### Picking one of the crystals of 5 elements by its band gap

The task: among 13 crystals of 5 elements, find one whose band gap is 4.35 eV, within 0.20 eV. We run HSE06@PBE in GPAW 26.7.0 for one crystal at a time. The crystal structures were relaxed beforehand with a different method, PBEsol. Here is the mean atomic mass of each candidate. These values are already known.

| candidate | structure | mean atomic mass (u) |
|---|---|---|
| AlGa2InAsP3 | Ima2 | 56.1 |
| CsRbNa2Be2F8 | P3 | 31.0 |
| Al3GaTeSeS2 | P1 | 52.7 |
| Li3AlGaInO6 | Cm | 27.4 |
| AlGaIn2SeS3 | Pm | 62.7 |
| CsKAgBiBr6 | F-43m | 96.8 |
| BaNaZrNbO6 | F-43m | 44.0 |
| Ca2MgHgI2N2 | Cmm2 | 73.4 |
| BaCaHfSnO6 | F-43m | 57.1 |
| BaCaZrHfO6 | Pmmm | 54.3 |
| K2Zr2Au2PN3 | Fmm2 | 72.8 |
| BaCSIN | P2_1/m | 64.5 |
| Cs2SnI4BrCl | I4mm | 111.9 |

Earlier results for crystals of 5 elements link the two properties the opposite way: a higher mean atomic mass mostly comes with a smaller band gap. This holds for crystals of 5 elements, and we use it to guide the choice.

First up is Ca2MgHgI2N2, with a band gap of 1.91 eV. Too low. The next candidate should have a lower mean atomic mass. We choose BaNaZrNbO6, whose mean atomic mass is 44.0 u, and get 4.26 eV. It meets the target within the tolerance. We have found our crystal.